To find the biaxial strain in the (001) plane for which the band gap of Mg2TiO4 (P4_122) is 3.381 eV (within 0.006 eV), I ran a series of AM05 calculations in VASP 6.6.1. Only -4.5, -3, -1.5 and 0 % can be used as settings.

A first run at 0 % results in 3.498 eV. First run: an extreme setting, and the value is too high. There is nothing further out in that direction, so the search moves the other way. −3 % gives 3.442 eV. That moved the result toward the target without reaching it, so the next run was further along, at −4.5 %. It yields 3.383 eV. This is within the tolerance of the target, so I stopped the search here.